To find a crystal with a longitudinal speed of sound of 7.899 km/s, within 0.200 km/s, among 12 crystals of four elements, the candidates are calculated successively with SevenNet-0+D3(BJ) in SevenNet 0.13.0.

Previous calculations supply the following values of the mean nearest-neighbour distance for the candidates.

| candidate | structure | mean nearest-neighbour distance (Å) |
|---|---|---|
| AlGa3B2P6 | Pm | 2.13 |
| Y2ScAlO6 | C2/m | 1.99 |
| YScInN3 | Cmmm | 2.30 |
| CsRbPtI6 | F-43m | 2.98 |
| Cd2HgSeS2 | Imm2 | 2.57 |
| CsSnI2Br | Imma | 3.24 |
| Mg2HfSiO6 | R3 | 1.89 |
| Cs2CdTe2O6 | R-3m | 2.14 |
| InCdBiTe | R3m | 2.85 |
| Ba2TaAsO6 | Fm-3m | 2.21 |
| Zn4Si3GeN8 | P1 | 1.83 |
| Hg3PBrO4 | P2_13 | 1.95 |

The choice is guided by a trend in earlier results for crystals of four elements: those with a larger mean nearest-neighbour distance mostly show a lower longitudinal speed of sound. For YScInN3, the first candidate, the calculation yields 7.008 km/s. This result is too low, so a crystal with a smaller mean nearest-neighbour distance is taken next: AlGa3B2P6, with a mean nearest-neighbour distance of 2.13 Å. It gives 6.198 km/s. The outcome for AlGa3B2P6 runs against the guiding tendency and takes the value further from the target. The mean nearest-neighbour distance is therefore an imperfect guide, and the search goes on. To raise the result, the search moves to a smaller mean nearest-neighbour distance, selecting Zn4Si3GeN8 (1.83 Å). The value obtained is 7.962 km/s. Accordingly, this is the crystal that was looked for, and no further candidates need be examined.